The task is to find, among 11 crystals that contain hydrogen, one with a bulk modulus of 94.10 GPa ± 0.80 GPa. The candidates are calculated one after another with PBE in CP2K.

For each candidate, the table lists the formation energy obtained in earlier calculations.

```
candidate         structure  formation energy (eV/atom)
LiSrH3     cubic perovskite                      −0.526
SrCaH4               P4/mmm                      −0.533
LiCuHBr                 R3m                      −0.460
Na3LiH4               Pm-3m                      −0.209
LuH2               fluorite                      −0.689
MgTlH3     cubic perovskite                       0.082
SrScGeH               P-6m2                      −0.562
Ca2PbH6               P-3m1                      −0.202
BaLiH3     cubic perovskite                      −0.545
SrH2               fluorite                      −0.541
Li2PdH4              I4/mmm                      −0.294
```

For crystals that contain hydrogen, earlier results suggest that a higher formation energy usually comes with a lower bulk modulus, so the choice follows that trend.

First, Li2PdH4 is calculated, with a bulk modulus of 29.76 GPa. The value is too low. Moving to a lower formation energy, we calculate LuH2, whose formation energy is −0.689 eV/atom, and obtain 94.52 GPa. Its result lies within the tolerance, so this is the crystal that was looked for.